Search over the pressure for Ge3SnTe2S2 (P4/mmm), target lattice parameter a 4.062 Å, tolerance 0.002 Å. Method PBEsol, program VASP. Runs can be set up at 0, 0.5, 1, 1.5 and 2 GPa. Intermediate settings are not possible.

The first calculation, at 0 GPa, yields 4.104 Å. With the value too high, 1 GPa is taken next, since pressure usually shortens the lattice parameters. Obtained: 4.082 Å.

A linear estimate gives about 1.91 GPa. Run at 2 GPa, nearest possible: 4.062 Å. That meets the target: at 2 GPa, 4.062 Å, after three runs.

Runs, in chronological order:

```
pressure (GPa)  a (Å)
0               4.104
1               4.082
2               4.062
```